The question is which of 8 crystals of space group I-4m2 has a band gap of 2.28 eV, within 0.07 eV. The band gap is calculated with G0W0@r2SCAN in VASP 6.6.1, one candidate at a time. Before these calculations, each structure was relaxed with r2SCAN. For each candidate, the table gives the mean atomic mass, which is known in advance.

```
candidate  mean atomic mass (u)
Ga3As2P                      65
AlGa2P3                      43
In3SbP2                      88
Al3As2P                      44
In3As2P                      88
AlGa2Sb3                     89
In3AsP2                      80
AlGa2As3                     65
```

Earlier results for crystals of space group I-4m2 show that those with a higher mean atomic mass mostly have a smaller band gap, and this guides the choice of candidates. The calculation for Ga3As2P, the first candidate, yields a band gap of 1.97 eV. Since the result lies below the target, the next candidate should have a lower mean atomic mass. The crystal Al3As2P, with 44 u, gives 2.28 eV. This meets the target of 2.28 eV within the tolerance, so this crystal is the match, after two runs.